Target volume per atom of Ga4Sb3As (Cm): scan over pressure

The question was at which pressure the volume per atom of Ga4Sb3As (Cm) would come to 26.82 Å³, with a tolerance of 0.04 Å³. Calculations with r2SCAN in VASP were used to answer it. Calculations were possible only at 0, 0.5, 1, 1.5 and 2 GPa, so the search was restricted to these settings.

A first run was made at 1.5 GPa. It gave 26.60 Å³. So far the value had been too low. It is established that pressure lowers the volume per atom, so 1 GPa was chosen for the next run, and it gave 26.81 Å³. The value fell within the tolerance around the target of 26.82 Å³, which ended the search.